The aim is to find the strain along [0001] under uniaxial stress at which GaAlP2 (P3m1) has a density of 3.203 g/cm³, within 0.004 g/cm³. The runs were made with PBEsol in Quantum ESPRESSO. Only the settings -2, -1, 0, +1 and +2 % are available for runs.

The result of the first run, at 0 %, is 3.246 g/cm³.

It is known that stretching a crystal usually lowers its density. As the value obtained so far is too high, the search moves to +2 %, and the result there is 3.205 g/cm³. This is close enough to the target to fall within the tolerance, and the search finishes with two runs.